## Searching among crystals that contain titanium for a wanted density

The task is to find, among 15 crystals that contain titanium, one whose density is 5.887 g/cm³, within 0.100 g/cm³. Candidates are calculated one after another with PBE+D3(BJ) in VASP. The table below gives the known mean atomic mass of every candidate.

| candidate | structure | mean atomic mass (u) |
|---|---|---|
| TiAsCl | P3m1 | 53 |
| HfTiSe2S2 | Cm | 75 |
| TiSnTe4 | P2/m | 113 |
| TiNbTeS3 | P3m1 | 61 |
| TiReS4 | P-6m2 | 60 |
| Zr2TiSe3S3 | R3 | 63 |
| Ti2SiTe6 | C2/m | 99 |
| ZrTiSn3Se10 | Cm | 86 |
| TiPtS4 | P2/m | 62 |
| TiSnS4 | Cm | 49 |
| ZrHfTiSnS8 | P2/m | 58 |
| ZrTiBr3Cl3 | P31m | 61 |
| TiRe2WTe8 | Pm | 135 |
| TiSn3Se5S3 | Pm | 75 |
| Ti2BrN2Cl | R3m | 40 |

The choice is guided by earlier results for crystals that contain titanium, where a higher mean atomic mass mostly went along with a higher density.

Candidate one: TiAsCl. Result: 4.294 g/cm³.

That's too low, so next is a crystal with a higher mean atomic mass: ZrTiSn3Se10, at 86 u. It gives 5.818 g/cm³.

The result is close enough to 5.887 g/cm³, so we have found the crystal we were after.